## Finding the right biaxial strain in the (001) plane for a target band gap of Si2GeSnO8 (Pm)

Using PBEsol in VASP, we search for the biaxial strain in the (001) plane that gives Si2GeSnO8 (Pm) a band gap of 2.52 eV, within a tolerance of 0.02 eV. Calculations can be done at -1.5, -0.75, 0, +0.75 and +1.5 % and at no other settings.

A first run at 0 % comes out at 2.31 eV. The value is too low, and one run alone does not show the direction, so we add a run at -0.75 %. Result: 2.41 eV. Going by a straight line through the two latest runs, the target sits at about -1.57 %. We run at -1.5 % and obtain 2.52 eV. This lands close enough to 2.52 eV, and we stop.

Here are all of these runs together, in the order in which we did them.

```
strain (%)	band gap (eV)
0	2.31
-0.75	2.41
-1.5	2.52
```